At which share of Nb replaced by V does the density of states near the Fermi level of YNb6Sn6 (P6/mmm) come to 0.628 states/eV per atom, within 0.010 states/eV per atom? Calculations with PBE in VASP answer this. Runs are possible at 0, 16.7, 66.7, 83.3 and 100 % only.

The initial setting is 0 %, and the result is 0.437 states/eV per atom.
The first result, from a setting at the end of the range, lies below the target. The remaining settings all lie on one side, and the search picks 16.7 % from them. This run returns 0.493 states/eV per atom.
A straight line through the two latest results meets the target near 57 %. The closest available setting is 66.7 %, which gives 0.634 states/eV per atom.
This lies within the tolerance, so the search stops here.